**Ionisation energy among films with (110) faces that contain hydrogen**

Goal: among 13 films with (110) faces that contain hydrogen, find one with an ionisation energy of 3.2 eV, within 0.1 eV. Ionisation energy is calculated one candidate at a time with PBEsol in Quantum ESPRESSO. Earlier calculations supply band gap for all candidates, listed below.

| candidate | crystal structure | film | band gap (eV) |
|---|---|---|---|
| NaHO(110) | P2_1/m | 9.4 Å | 2.88 |
| Na2PtH6(110) | Fm-3m | 10.2 Å | 3.54 |
| RbH(110) | rock salt | 4.2 Å | 2.38 |
| Li3Al3H2F10(110) | – | 9 Å, H at the surface | 5.53 |
| CaH2(110) | fluorite | 5.7 Å | 1.27 |
| KH(110) | rock salt | 4.0 Å | 2.56 |
| KHS(110) | P2_1/m | 9.5 Å | 3.20 |
| Rb4HCl3(110) | P4/mmm | 12.9 Å | 2.99 |
| Cs2PtH6(110) | Fm-3m | 6.3 Å | 3.90 |
| LaH3(110) | Fm-3m | 11.7 Å | 0.60 |
| Mg3HF5(110) | – | 10 Å, H at the surface | 3.61 |
| BaAlAgH6(110) | F-43m | 10.8 Å | 0.61 |
| Na4H3F(110) | P4/mmm | 11.8 Å | 3.44 |

For films with (110) faces that contain hydrogen, a larger band gap has mostly gone with a higher ionisation energy in earlier results. That trend steers the selection.

First candidate: Mg3HF5(110). Ionisation energy: 5.8 eV.

The result is above target, so CaH2(110), with a smaller band gap of 1.27 eV, is next. It gives 3.1 eV.

That matches the target of 3.2 eV, so this crystal is the answer. Search closed after two runs.